**Screening of crystals that contain tungsten for a target effective electron mass**

Using Quantum ESPRESSO and PBE, the effective electron mass of 10 crystals that contain tungsten is calculated one candidate at a time until a value of 5.06 mₑ within 0.09 mₑ is found. For each candidate, the band gap has been obtained in earlier calculations. The values are as follows.

| candidate | band gap (eV) |
|---|---|
| Li2AlInW4O16 (C2) | 3.0 |
| Li2WGeO6 (R-3) | 2.7 |
| GaCuW2O8 (P2) | 0.5 |
| SrCaW2O8 (I-4) | 4.3 |
| WSe3 (P4/ncc) | 0.6 |
| Mg2WMoH4O10 (P1) | 4.2 |
| NbAgWO6 (R3) | 2.0 |
| CaWO4 (I4_1/amd) | 4.4 |
| Sr2MgWO6 (I4/m) | 3.0 |
| Zn2WMoO8 (I-4) | 2.7 |

A trend is known from earlier results for crystals that contain tungsten: a larger band gap mostly goes with a larger effective electron mass. It is applied here to guide the choice.

A value of 1.63 mₑ is calculated for the first candidate, GaCuW2O8. A larger band gap is sought because the last value is too low. The candidate Mg2WMoH4O10 (4.2 eV) is taken and gives 5.09 mₑ. The target of 5.06 mₑ is met, so this is the crystal that was looked for.